# Finding the pressure that gives AlGaIn2P4 (R3m) the required lattice parameter a

This search finds the pressure that brings the lattice parameter a of AlGaIn2P4 (R3m) to 3.9806 Å, with a tolerance of 0.0020 Å. All runs were done with r2SCAN+D3(BJ) in VASP. Only the settings 0, 1, 2 and 3 GPa can be used here, so any value in between has to be judged from these runs.

Run 1 is at 0 GPa and yields 3.9985 Å. The current value is too high, and pressure usually shortens the lattice parameters. This points to 2 GPa as the next setting. The run gives 3.9657 Å. Drawing a straight line through the last two results, the target falls at about 1.1 GPa. The nearest setting we can use is 1 GPa. It gives 3.9816 Å. That result is close enough to the target, and the search ends.